Matching a wanted band gap across crystals that contain antimony

Which of 13 crystals that contain antimony has a band gap of 0.793 eV, within 0.040 eV? The band gap is calculated with PBE in SIESTA 5.4.2, one candidate at a time. The geometries are those obtained by relaxing each crystal with PBEsol.

Known values of the mean atomic mass for the candidates are listed here.

| candidate | structure | mean atomic mass (u) |
|---|---|---|
| Ga2SbN | R3m | 68.8 |
| K2BiSbTe4 | C2/m | 114.9 |
| AlGa2InSb2As2 | Pm | 84.3 |
| Sb10Te3 | R-3m | 123.1 |
| InSb | wurtzite | 118.3 |
| FeNiSbBr | P3m1 | 79.1 |
| In5Sb2P3 | Cm | 91.1 |
| Al5SbAs4 | R3m | 55.6 |
| GaInSb2 | R3m | 107.0 |
| ZnCdSb2O7 | Imma | 48.5 |
| Al3SbAs2 | P3m1 | 58.8 |
| Al2Ga2InSb5 | R3m | 91.7 |
| NbSbO4 | P2_1/c | 46.4 |

Earlier results for crystals that contain antimony show that those with a higher mean atomic mass mostly have a smaller band gap. This guides the choice of the next candidate. The first candidate is FeNiSbBr, with a band gap of 0.000 eV. The value falls short of the target. A crystal with a lower mean atomic mass is next, NbSbO4 with 46.4 u, and it gives 1.990 eV. From a straight line through the two latest results, the target lies at a mean atomic mass of roughly 66.1 u. We take Ga2SbN, with 68.8 u, and obtain 0.000 eV. The linear estimate from the last two results places the target near a mean atomic mass of 59.9 u. The closest candidate left is Al3SbAs2 (58.8 u), which yields 0.811 eV. That meets the tolerance. The search ends here after four runs.